The maximum atomic spin moment of Mn2AsP (Pmc2_1) as a function of biaxial strain in the (001) plane

Using PBE in VASP 6.6.1, we search for the biaxial strain in the (001) plane at which Mn2AsP (Pmc2_1) has a maximum atomic spin moment of 1.704 μB, to within 0.005 μB. Calculations are available only at -1.5, -0.75, 0, +0.75 and +1.5 %.

Starting at -0.75 %, we obtain 1.684 μB. The value is too low. One run cannot indicate the direction, so we add a second run at 0 %, which gives 1.707 μB. This value falls within the tolerance, and no further runs are needed.